Which pressure puts the lattice parameter a of Rh3Pb2Se2 (R-3m) at 5.7855 Å, allowing 0.0080 Å either way? Runs with SevenNet-0 in SevenNet provide the answer. The calculations could be run only at 0, 2, 4 and 8 GPa.

We start at 2 GPa. The result is 5.7649 Å. A known effect guides the next step: pressure usually shortens the lattice parameters. The value so far is too low. So the search moves to 0 GPa. That run gives 5.8046 Å. Here the search comes up empty. The target of 5.7855 Å falls between the results of the neighbouring settings 0 GPa and 2 GPa. Neither one is close enough. 0 GPa comes nearest, with 5.8046 Å. Interpolating in a straight line suggests the target would be reached at about 1.0 GPa.